Finding the biaxial strain in the (110) plane that gives LiIn2Ru (Heusler) a target density

The aim of this search is to find the biaxial strain in the (110) plane at which the density of LiIn2Ru (Heusler) reaches 8.289 g/cm³, within 0.020 g/cm³. Each run is a PBEsol calculation in the unnamed plane-wave code. Calculations are possible at 0, +1.5, +3 and +4.5 %. Settings in between these values are not covered.

A first run is made at 0 %. It gives 8.450 g/cm³. A result that is too high can be corrected with a known relation, namely that stretching a crystal usually lowers its density. Following it, the search continues at +3 %, which gives 8.139 g/cm³.

A straight line through the last two runs reaches the target at about +1.6 %. The nearest available setting is +1.5 %, which gives 8.291 g/cm³. This value matches 8.289 g/cm³ within the tolerance, which ends the search.